### Screening crystals of space group R-3m that contain fluorine by maximum zone-centre phonon frequency without LO shift

The question was which of 10 crystals of space group R-3m that contain fluorine has a maximum zone-centre phonon frequency without LO shift of 528.41 cm⁻¹, within 8.00 cm⁻¹. The maximum zone-centre phonon frequency without LO shift had to be calculated with PBEsol in VASP 6.6.1 for one candidate at a time.

The following table gives the volume per atom of the candidates, taken from earlier calculations.

| candidate | volume per atom (Å³) |
|---|---|
| ScOF | 10.7 |
| NaScF4 | 12.1 |
| BiOF | 15.3 |
| CsYF4 | 18.0 |
| BaGeF6 | 13.7 |
| AgHF2 | 13.8 |
| Li4NF | 9.9 |
| BaPbF6 | 15.8 |
| RbYF4 | 16.7 |
| SrCdF4 | 14.5 |

The search was guided by a trend seen in earlier results for crystals of space group R-3m that contain fluorine, namely that a larger volume per atom mostly comes with a lower maximum zone-centre phonon frequency without LO shift.

The search began with NaScF4, which gave 480.47 cm⁻¹. The result being too low, the next candidate was ScOF, which has a smaller volume per atom (10.7 Å³). It gave 527.45 cm⁻¹. This is the crystal I was looking for, so the search ends here.